At what share of Pt replaced by Pd does the lattice parameter c of YbPt5 (P6/mmm) reach 4.390 Å, within 0.001 Å? To be settled by PBEsol calculations in VASP 6.6.1. We are restricted to 0, 20, 60, 80 and 100 %. Any other setting cannot be run.

Run 1, at 20 %, gives 4.370 Å. Since the value is too low and one run cannot show the trend, a run at 0 % follows. It gives 4.367 Å. Since the last step went away from the target, the next run is at 60 %, on the other side. It gives 4.379 Å.

The change was in the right direction but too small. Continued to 80 %, which gives 4.384 Å. Still short of the target after the last step, so further in the same direction, to 100 %. Result: 4.390 Å. That meets the target of 4.390 Å within tolerance. No further runs needed.